Of 8 crystals with the half-Heusler structure, the one whose transverse speed of sound equals 2.53 km/s to within 0.02 km/s is to be identified. Calculations are done singly, with HSE06 using VASP 6.6.1.

Earlier calculations provide the mean nearest-neighbour distance for every candidate, as given in the following table.

```
candidate  mean nearest-neighbour distance (Å)
TaIrSn                                   2.674
TaIrGe                                   2.585
NbRuBi                                   2.698
NbCoGe                                   2.440
HfIrSb                                   2.715
TiIrSb                                   2.644
NbRuAs                                   2.553
TaIrSi                                   2.555
```

Earlier results for crystals with the half-Heusler structure show that those with a larger mean nearest-neighbour distance mostly have a lower transverse speed of sound. This trend guides the choice of candidates here.

Starting with TiIrSb, the result was 2.71 km/s. As the value is too high, the search moved to a larger mean nearest-neighbour distance, choosing TaIrSn (2.674 Å). The calculation gave 2.54 km/s. The result matches the target of 2.53 km/s, so this is the crystal that was looked for. The search took two runs.